### Determination of the biaxial strain in the (0001) plane at which ReMoSe2S2 (P-6m2) attains a prescribed strain normal to the plane

The biaxial strain in the (0001) plane at which the strain normal to the plane of ReMoSe2S2 (P-6m2) attains 0.40 %, to within 0.08 %, is to be determined. For this purpose, calculations are carried out with PBE+D3(BJ) using VASP. The settings open to calculation are restricted to -1, -0.5, +0.5 and +1 %.

The search is begun at −1 %, where 0.73 % is obtained. The value obtained so far is too high. Since a crystal that is stretched in a plane usually gets thinner across it, the next run is made at −0.5 %, which gives 0.39 %. The tolerance is thereby met, and no further runs are needed. Interpolation between the runs places the exact value of 0.40 % at about −0.515 %.